The question addressed here is what biaxial strain in the (010) plane gives MgGeO3 (Cmcm) a band gap of 3.083 eV, within 0.040 eV. It is answered by a sequence of SCAN calculations in VASP. Calculations are available only at the following settings: -2, -1, 0, +1 and +2 %.

The initial setting is 0 %, and the corresponding result is 3.455 eV.

The value is too high, and one run alone does not indicate how the setting should change. A second calculation at +1 % yields 3.269 eV.

From the last two runs, a linear estimate puts the target at about +2.0 %. Of the settings available, +2 % lies closest, and there the result is 3.079 eV.

This is close enough to the target of 3.083 eV to satisfy the tolerance. The search therefore ends, having required three runs.